Which of 9 crystals of three elements has a transverse speed of sound of 3.29 km/s, within 0.10 km/s? The transverse speed of sound is calculated with PET-MAD-S 1.6 in UPET 0.3.1, one candidate at a time.

From previous calculations, the mean nearest-neighbour distances of the candidates are:

| candidate | structure | mean nearest-neighbour distance (Å) |
|---|---|---|
| AlInAs2 | R3m | 2.500 |
| Tl2BrCl | R-3m | 3.253 |
| ZrTaN2 | P-6m2 | 2.225 |
| TiAl2Ag | P-6m2 | 2.785 |
| BaSrH4 | P4/mmm | 2.597 |
| TaSiC2 | P6_3mc | 1.952 |
| CdPd2Pt | C2/m | 2.780 |
| Rb2PtI6 | Fm-3m | 2.988 |
| Th2SiGe | Pmc2_1 | 2.849 |

For crystals of three elements, earlier results suggest that mean nearest-neighbour distance and transverse speed of sound move in opposite directions: a larger mean nearest-neighbour distance usually means a lower transverse speed of sound. This is how the candidates are chosen.

First calculated: Tl2BrCl, giving 0.94 km/s. Since the value lies below the target, we take ZrTaN2, whose mean nearest-neighbour distance is smaller at 2.225 Å. Its result is 4.07 km/s. From the last two results, a straight line meets the target at a mean nearest-neighbour distance of roughly 2.481 Å. Among those left, AlInAs2 is nearest with 2.500 Å, and its result is 2.55 km/s. After three runs, the search ends without a match. The results so far, together with the rule that guided the search, place the wanted mean nearest-neighbour distance between 2.225 Å and 2.500 Å, but none of the untried candidates falls in that range. The closest result was that of AlInAs2, at 2.55 km/s.